Screening sheets that contain tellurium for a chosen value of the ionisation energy

Which of 12 sheets that contain tellurium has an ionisation energy of 6.474 eV, to within 0.040 eV? We calculate the ionisation energy with HSE06@PBE in GPAW, one candidate at a time. We take the structures as relaxed with PBE+D3(BJ), a separate method from the one behind the tabulated values.

For reference, the table below lists the band gap of every candidate, taken from earlier calculations.

```
candidate,form,band gap (eV)
Bi4TeSe5,single layer,1.417
Ga4TeSe2S,2 layers,2.054
InBi2SbTe3Se3,2 layers,0.740
Bi2Te2S,3 layers,0.694
MoTeS,4 layers,0.542
BiSbTeSe2,single layer,1.384
BiSb3Te5Se,2 layers,0.570
Bi4Sb2Te9,single layer,1.268
Bi2Te2Se,3 layers,0.606
In2Te5,single layer,1.646
In2Sb2Te3Se3,2 layers,0.727
Li2TeO3,2 layers,4.633
```

Among sheets that contain tellurium, a larger band gap has mostly gone together with a higher ionisation energy in earlier results, and we use this to choose.

The search begins with Bi4TeSe5, which gives 6.163 eV. Since this falls short, we choose a candidate with a larger band gap, namely Ga4TeSe2S (2.054 eV). Its result is 5.635 eV. The result for Ga4TeSe2S runs against the guide and away from the target, which shows that the band gap alone does not settle the matter. The search continues. To bring the value up, we pick Li2TeO3, whose band gap of 4.633 eV is larger. This yields 6.450 eV. Since the result lies within the tolerance, this is the crystal sought and no further candidates need checking.